### Identifying, among crystals that contain indium, a crystal of given mean nearest-neighbour distance

The aim is to identify, among 12 crystals that contain indium, a crystal whose mean nearest-neighbour distance is 2.204 Å within 0.030 Å. Candidates are calculated sequentially with PET-OMat-S, using UPET.

For each candidate, the mean atomic mass is known in advance. The values are as follows.

```
candidate     structure  mean atomic mass (u)
GaIn2SbAsP           Pm                    88
Al2InSb2As        I-4m2                    81
Al3GaIn2N6         P3m1                    39
Ga3In2As3P2        Imm2                    73
In3Ni2Cu3Pd4       P3m1                    90
SrIn2Pt            Cmcm                   128
GaIn3Sb4             Pm                   113
InPb               R-3m                   161
LiIn2CuSe4          I-4                    77
LuInCu2         Heusler                   104
Sc2Al2In3N7         R3m                    42
Al2InNi            P2/m                    57
```

The selection relies on a trend seen in earlier results for crystals that contain indium: a higher mean atomic mass mostly accompanies a larger mean nearest-neighbour distance.

1. Starting with GaIn3Sb4, the calculated mean nearest-neighbour distance is 2.790 Å.
2. As the result lies above the target, Al2InNi is chosen next for its lower mean atomic mass of 57 u. It yields 2.637 Å.
3. The result is too high. The next candidate therefore has a lower mean atomic mass: Al3GaIn2N6, at 39 u, which gives 1.949 Å.
4. A linear estimate from the last two results puts the target near a mean atomic mass of 46 u. The nearest remaining candidate is Sc2Al2In3N7 (42 u), which yields 2.208 Å.

This meets the target within the tolerance, and the crystal sought is thus identified.